Which of 14 selenium-doped crystals has a change in volume per atom of -1.52 %, to within 0.20 %? We calculate the change in volume per atom with PBEsol in the unnamed code, one candidate at a time.

The following table collects the distance to the site's neighbours of the candidates, as found in earlier calculations.

```
candidate  crystal structure                      defect  mean distance to neighbours (Å)
MgPt5P                P4/mmm  Se-doped, cell of 28 atoms                            2.494
Nb4As3P                   Cm  Se-doped, cell of 48 atoms                            2.590
BaSrCd4P4               C2/m  Se-doped, cell of 30 atoms                            2.848
GaAs                    Pa-3  Se-doped, cell of 32 atoms                            2.576
Ba2SnO4               I4/mmm  Se-doped, cell of 35 atoms                            2.487
Nb3AsP2                   C2  Se-doped, cell of 36 atoms                            2.579
SrSO3                 P2_1/m  Se-doped, cell of 30 atoms                            1.709
Sc2O3                   C2/m  Se-doped, cell of 45 atoms                            2.502
Ta2O5                   Cmmm  Se-doped, cell of 42 atoms                            2.589
Y3BiO3                  C2/m  Se-doped, cell of 28 atoms                            2.731
BN                  wurtzite  Se-doped, cell of 48 atoms                            1.976
Bi2TeO2               I4/mmm  Se-doped, cell of 25 atoms                            3.681
ZnCd5S6                 P3m1  Se-doped, cell of 36 atoms                            2.553
CuPN2                  I-42d  Se-doped, cell of 40 atoms                            2.207
```

For selenium-doped crystals, previous results suggest that the change in volume per atom is mostly smaller where the distance to the site's neighbours is larger. The choice is guided by this.

Our first choice is Se-doped Ba2SnO4. Its change in volume per atom is 5.75 %. To bring the value down, we pick Se-doped Bi2TeO2, whose distance to the site's neighbours of 3.681 Å is larger. This yields -1.54 %. This result is within the tolerance of the target value, so the search stops, having needed two runs.